### How the biaxial strain in the (010) plane must be set to reach the wanted minimum direct gap in MgCdF4 (Cmmm)

We seek the biaxial strain in the (010) plane at which MgCdF4 (Cmmm) has a minimum direct gap of 4.407 eV (tolerance 0.020 eV). The minimum direct gap is calculated with PBEsol, using Elk. We may carry out runs at -3, -1.5, 0, +1.5 and +3 % and at no intermediate or additional settings.

The first run, at 0 %, gives 4.335 eV. Since the result falls short of the target and one run gives no direction, we next try -3 % and obtain 4.493 eV.

A linear estimate from the last two runs puts the target near -1.4 %. We take the closest setting, -1.5 %, and obtain 4.417 eV. That is close enough to the target, so we stop here.